The aim here is to find at which pressure the volume per atom of TiN (rock salt) comes to 9.22 Å³, within 0.02 Å³. I answer this with MEAM calculations in LAMMPS 22 Jul 2025. Calculations can be carried out only at the following settings: 0, 3, 6 and 12 GPa.

The initial calculation at 6 GPa resulted in 9.37 Å³.

The value obtained so far was too high. Since pressure lowers the volume per atom, I chose 12 GPa as the next setting, which gave 9.22 Å³.

The result agrees with the target within the tolerance, and the search was complete after two runs.